**Data for crystals of space group R3c: locating a given elastic constant C13**

This section records a search among 11 crystals of space group R3c for one with an elastic constant C13 of 75.49 GPa, with a tolerance of 3.00 GPa. Candidates are calculated one after another with PBEsol using the unnamed plane-wave code. For each candidate, the mean nearest-neighbour distance is already known from previous calculations and is tabulated below.

| candidate | mean nearest-neighbour distance (Å) |
|---|---|
| InBiS3 | 2.5985 |
| Li3BiSe3 | 2.5388 |
| ScAlO3 | 1.9117 |
| LiNbO3 | 1.9162 |
| AlGaS3 | 2.3729 |
| ScGaO3 | 1.9586 |
| AlInO3 | 1.9340 |
| ZnSiO3 | 1.8206 |
| MgPbO3 | 2.0762 |
| ZnSnO3 | 2.0044 |
| ScInO3 | 2.0709 |

Previous work on crystals of space group R3c shows that a larger mean nearest-neighbour distance usually goes with a lower elastic constant C13. Within crystals of space group R3c, this serves as a guide when choosing which candidate to calculate. The search starts with ZnSnO3, which gives 122.32 GPa. This is too high, so the next candidate has a larger mean nearest-neighbour distance: AlGaS3, with 2.3729 Å. It gives 56.46 GPa. Too low, so the search moves to a smaller mean nearest-neighbour distance. MgPbO3, at 2.0762 Å, yields 75.49 GPa. MgPbO3 meets the target with 75.49 GPa.